The aim was to find the isotropic strain that brings the pressure of NbN (rock salt) to 12.4 GPa, within a tolerance of 2.0 GPa, on the basis of r2SCAN calculations carried out in the unnamed plane-wave code. Runs can be carried out only at -3.01, -1.9, -1.63 and -0.72 %, with no intermediate settings.

At -0.72 %, the initial run returns 7.3 GPa. So far the value is too low. It is known that compressing the lattice raises the pressure, and the search therefore continues with -1.63 %, for which we obtain 17.7 GPa. The search ends without a setting inside the tolerance. The neighbouring settings -1.63 % and -0.72 % give results on either side of 12.4 GPa, and of these, -0.72 % is the closer, with 7.3 GPa. Linear interpolation between the two gives about -1.17 % for the target.